Which pressure gives Y3TaO7 (Cmcm) a minimum direct gap of 3.48 eV, within 0.01 eV, is determined here by calculations with optB88-vdW in SIESTA. Before these calculations, the structures were relaxed with another method, PBEsol. Runs could be performed at 0, 4, 8 and 16 GPa and at no other settings.

Starting at 0 GPa, the value obtained is 3.53 eV. With the first run placed at the extreme end of the range and its result too high, the search could only move in one direction. 8 GPa was therefore tried next, giving 3.48 eV. The result falls within the tolerance, which concluded the search.